**Matching a target effective hole mass in InSiTe3 (single layer) through the biaxial strain in its plane**

Using TASK in VASP 6.6.1, I searched for the biaxial strain in its plane at which InSiTe3 (single layer) has an effective hole mass of 0.44 mₑ, within 0.01 mₑ. All calculations start from structures already relaxed with HSE06. Keep in mind that calculations could only be done for -1.5, 0, +1.5 and +3 %.

A first run at 0 % yields 0.38 mₑ. Since the value is too low and a single point gives no direction, I tried +3 % next, which gives 0.44 mₑ. With 0.44 mₑ, the run at +3 % meets the target, and the search ends after two runs.